## Which of the crystals that contain cadmium has the wanted mean nearest-neighbour distance

Question: which of 10 crystals that contain cadmium has a mean nearest-neighbour distance of 2.0742 Å, within 0.0300 Å? We calculate the mean nearest-neighbour distance with SevenNet-0 in SevenNet 0.13.0, one candidate at a time. Each candidate with its mean atomic mass, which we already have:

```
candidate     structure  mean atomic mass (u)
MgCd4HgSe3S3         Cm                  84.0
ZnCdCu2F8          I422                  38.1
MgCd4HgSeS5          Cm                  76.2
Ba3Cd2Sb4          C2/m                 124.9
Mg3Zn2CdO6           Cm                  34.3
Ga2Cd3GeO8           Cm                  48.4
ZnCd2Te2Se         Imm2                 104.1
Zn4Cd3O7           Imm2                  50.8
ZnCdO2              R3m                  52.4
Cd6TeSe5           P3m1                  99.7
```

Earlier results for crystals that contain cadmium show that those with a higher mean atomic mass mostly have a larger mean nearest-neighbour distance. That guides the choice here.

MgCd4HgSeS5 first. Its mean nearest-neighbour distance is 2.5508 Å.

Above target. Next is ZnCdCu2F8, with a lower mean atomic mass of 38.1 u. Result: 1.9848 Å.

A linear estimate puts the required mean atomic mass at about 44.1 u. Among the remaining crystals Ga2Cd3GeO8, at 48.4 u, is nearest. Its result is 2.0015 Å.

Below target. Next is ZnCdO2, with a higher mean atomic mass of 52.4 u. Result: 2.0524 Å.

So this is the crystal we were looking for.